For Mg3ZnO4 (Cmmm), the biaxial strain in the (001) plane is sought at which the mean nearest-neighbour distance comes to 2.117 Å, within 0.002 Å. Each run is a calculation with rigid-ion Morse in LAMMPS. The set of settings at which calculations were possible is limited to -1.2, 0, +1.2 and +2.4 %.

Calculated at 0 %, the value is 2.106 Å.

The search has so far produced a value that is too low. As stretching a crystal usually moves its atoms apart, the next run is made at +2.4 %, which returns 2.118 Å. Since this agrees with the target of 2.117 Å to within the tolerance, the search concludes after two runs.